**Determination of the pressure that yields a prescribed maximum zone-centre phonon frequency without LO shift in LaC2 (I4/mmm)**

The aim is a maximum zone-centre phonon frequency without LO shift of 1630 cm⁻¹ for LaC2 (I4/mmm), with a tolerance of 2 cm⁻¹. The required pressure is located by a series of PET-OMAD-S calculations in UPET. The settings considered here are restricted to 0, 2.5, 5, 7.5 and 10 GPa.

A first calculation at 0 GPa gives 1610 cm⁻¹.

The first calculation used the setting at one end of the range and gave a value below the target. The search was accordingly restricted to the remaining side, where 2.5 GPa yielded 1620 cm⁻¹.

A straight line through the last two runs reaches the target at about 5.0 GPa. The nearest available setting, 5 GPa, gives 1629 cm⁻¹.

This lies within the tolerance, and the search was concluded after three runs.

The calculations are summarised below in the order of their execution.

| pressure (GPa) | max. phonon at Γ, no LO shift (cm⁻¹) |
|---|---|
| 0 | 1610 |
| 2.5 | 1620 |
| 5 | 1629 |